### Volume per atom of Si6GeC (Cm) as a function of biaxial strain in the (100) plane

We want to know the biaxial strain in the (100) plane at which Si6GeC (Cm) has a volume per atom of 17.1 Å³, to within 0.1 Å³. The runs below were done with r2SCAN in VASP. Results can be looked up for the settings -3.6, -2.4, -1.2 and 0 %, but not for any intermediate setting.

At 0 %, the first run gives 18.1 Å³.

We know that stretching a crystal usually gives it more volume. With the value too high, the next run uses −2.4 % and gives 17.4 Å³.

A straight line through the last two runs reaches the target at about −3.4 %. The nearest setting available is −3.6 %, which gives 17.1 Å³.

That is close enough to the target of 17.1 Å³, and the search ends after three runs.